Which of 16 crystals of space group C2 has an effective electron mass of 0.23 mₑ, within 0.03 mₑ? The effective electron mass is calculated with PBE in VASP 6.6.1, one candidate at a time.

For each candidate, the table lists the band gap obtained in earlier calculations.

| candidate | band gap (eV) |
|---|---|
| Si2TeS3 | 2.18 |
| Mg2Te3C2O3 | 1.24 |
| Al2B3As5 | 0.99 |
| Li2AlInW4O16 | 2.91 |
| Si3SnO8 | 3.45 |
| MgHg3Sn2Se8 | 0.41 |
| HfAg4SnPb2Se8 | 0.69 |
| BiSbS3 | 1.28 |
| Rb3NaH4 | 2.85 |
| Li2Al2TeSe3 | 2.63 |
| Si3SnS8 | 2.27 |
| ZnHg2Te3 | 0.62 |
| CdGe2SnO7 | 1.69 |
| In3B5N8 | 2.08 |
| MgZn3Ge4O12 | 2.36 |
| Al2Ga2As3N | 0.35 |

The choice is guided by a trend seen in earlier results for crystals of space group C2: where the band gap is larger, the effective electron mass is mostly larger. The first candidate is Al2B3As5. Its effective electron mass comes out as 0.36 mₑ. The result is above the target. The next candidate should have a smaller band gap, and HfAg4SnPb2Se8 (band gap 0.69 eV) gives 0.61 mₑ. The result for HfAg4SnPb2Se8 departs from the expected trend and takes the value away from the target, so the band gap cannot be all that matters. The search continues. Since the value exceeds the target, we turn to a crystal with a smaller band gap, Al2Ga2As3N (0.35 eV). Its result is 0.07 mₑ. Linear estimate from the last two results: the target should lie at a band gap near 0.45 eV. The closest remaining candidate is MgHg3Sn2Se8, with 0.41 eV. Its result is 0.07 mₑ. Since the value falls short of the target, we turn to a crystal with a larger band gap, ZnHg2Te3 (0.62 eV). Its result is 0.23 mₑ. Its result lies within the tolerance, so this is the crystal that was looked for.